A target density among crystals that contain sulfur

This search asks which of 13 crystals that contain sulfur reaches a density of 5.8 g/cm³, within 0.1 g/cm³. We use r2SCAN+D3(BJ) in VASP and calculate one candidate at a time. For each candidate we already know the mean atomic mass, as the following table shows.

```
candidate   structure  mean atomic mass (u)
Sb4Te2SeS3         Pm                  91.7
In8Se7S           R3m                  94.0
As2S3          P2_1/c                  49.2
W2TeSe2S         P3m1                 114.2
MgS         rock salt                  28.2
WMo3Se4S4        P3m1                  76.3
ZrSiS4           P2/m                  41.3
Hf2TiS6         P-3m1                  66.4
BiSbS3             Cm                  85.4
BiSbS4             P1                  76.5
Cu2TeS           P4mm                  71.7
NbS3              P-1                  47.3
NbMoSeS3         P3m1                  60.7
```

Among crystals that contain sulfur, earlier results show that the density is mostly higher when the mean atomic mass is higher. This guided which candidate we tried.

1. The first candidate is WMo3Se4S4, and its density comes out as 6.6 g/cm³.
2. We need to bring the value down, so the next crystal should have a lower mean atomic mass. We pick Hf2TiS6 (66.4 u) and get 5.2 g/cm³.
3. A linear estimate from the last two results points to a mean atomic mass of roughly 70.6 u. Among the crystals not yet calculated, Cu2TeS is nearest at 71.7 u, and we obtain 6.2 g/cm³.

In all, three runs were made. Read together with the rule behind the search, their results put the mean atomic mass of the wanted crystal between 66.4 u and 71.7 u. No remaining candidate has a mean atomic mass in that range, so the search ends without a result. The closest was Cu2TeS, at 6.2 g/cm³.